The search seeks, among 10 crystals of space group P2_1/c, one with a longitudinal speed of sound of 6.95 km/s to within 0.06 km/s, calculating each candidate in turn with MACE-MPA-0 in MACE.

From earlier calculations, the candidates have the following mean nearest-neighbour distances.

\begin{tabular}{lr}
\hline
candidate & mean nearest-neighbour distance (Å) \\
\hline
TaRuS4 & 2.388 \\
BaZrAl2O6 & 1.890 \\
FeTeS & 2.368 \\
CaMgO4 & 1.741 \\
HfVO4 & 1.967 \\
HfTaO4 & 2.049 \\
TiWO4 & 1.974 \\
HfNbO4 & 2.073 \\
TaNbO4 & 2.037 \\
Ca2SiO4 & 1.845 \\
\hline
\end{tabular}

The choice is guided by earlier results for crystals of space group P2_1/c, in which the longitudinal speed of sound is mostly lower where the mean nearest-neighbour distance is larger. For HfNbO4, the first candidate, the longitudinal speed of sound comes out as 6.40 km/s. Too low, so the search turns to a smaller mean nearest-neighbour distance, choosing BaZrAl2O6 (1.890 Å), which gives 6.68 km/s. Since the value is too low, Ca2SiO4 follows, with its smaller mean nearest-neighbour distance of 1.845 Å. The result is 6.98 km/s. This crystal meets the criterion, and the search concludes after three runs.